For HfSi2GeO8 (I-4m2), the biaxial strain in the (001) plane is sought at which the minimum direct gap comes to 1.680 eV within 0.020 eV. The runs use PBEsol in VASP. Calculations are available only at the following settings: -3, -2, -1 and 0 %.

Starting at 0 %, the value comes out as 1.594 eV. A value that is too low at an extreme setting leaves one direction open. The search moves to -1 %, which gives 1.689 eV. This is within the tolerance, which ends the search after two runs. An interpolation between the runs gives about -0.91 % for exactly 1.680 eV.